**Finding a density match among crystals that contain hydrogen**

Target: density of 2.90 g/cm³, tolerance 0.20 g/cm³, among 10 crystals that contain hydrogen. Density is computed per candidate, using PBE in the unnamed plane-wave code. The table lists the known mean atomic mass of each candidate.

```
candidate	structure	mean atomic mass (u)
Ba8H	F-43m	122.2
AlGeSbH2	P-1	44.7
ZrH5	F-43m	16.0
SnH	I4/mmm	59.9
Mg2H3	Cmmm	10.3
CuMoH6	Pm-3m	20.7
MgH6	P-6m2	4.3
Sc2H	Pmna	30.3
Bi3H	Cu3Au type	157.0
BaH	Imma	69.2
```

Guide for the selection: in earlier results for crystals that contain hydrogen, mean atomic masses and densities mostly rise together.

Run 1, MgH6: 0.85 g/cm³.

This lies below the target. A crystal with a higher mean atomic mass is tried next: AlGeSbH2, at 44.7 u. The result is 4.45 g/cm³.

Line through the last two results: mean atomic mass ≈ 27.3 u. Nearest candidate left is Sc2H at 30.3 u. It gives 2.93 g/cm³.

That matches the target of 2.90 g/cm³, so this crystal is the answer. Search closed after three runs.